We asked at which share of Na replaced by Hg the mean nearest-neighbour distance of Na3SI (Pm-3m) reaches 2.9075 Å, to within 0.0020 Å, and answered this with PBE calculations in VASP 6.6.1. Only the settings 0, 33.3, 66.7 and 100 % are accessible in these calculations.

Starting at 0 %, we obtain 2.8800 Å. Because the first run was made at an extreme setting and its value came out too low, the search can move in one direction only. With 66.7 %, the result is 2.9071 Å. The result falls within the tolerance, which completes the search after two runs.